**Reaching a chosen lattice parameter c in Pb2SeS (P4/mmm) by adjusting pressure**

We want to find the pressure at which Pb2SeS (P4/mmm) attains a lattice parameter c of 5.9447 Å, to within 0.0060 Å. This is done with a series of calculations using r2SCAN in GPAW. Runs can be made at 0, 1, 3 and 4 GPa, but not at values in between or beyond these.

The first run, at 0 GPa, gives 6.0702 Å. The result up to this point is too high. It is known that pressure usually shortens the lattice parameters, so the setting has to be shifted accordingly, and with 3 GPa the calculation gives 5.9716 Å. From the last two points, a straight line hits the target at about 3.8 GPa. Running at 4 GPa, as close as the settings allow, yields 5.9430 Å. This meets the target of 5.9447 Å within the tolerance, and so the search is finished.